We want to find the biaxial strain in the (0001) plane at which AlB2PN2 (P3m1) has a volume per atom of 9.178 Å³, give or take 0.020 Å³. The runs use PBEsol in Quantum ESPRESSO. Only the settings -3, -2, -1 and 0 % can be computed, and the search is restricted to these values.

Our starting point is 0 %, which gives 9.502 Å³. The result so far is too high, and stretching a crystal usually gives it more volume. On that basis the search continues with -1 %, which returns 9.343 Å³. A linear estimate from the last two runs puts the target near -2.0 %. We run at -2 %, the closest setting available, and get 9.191 Å³. The result lies within the tolerance, which completes the search after three runs.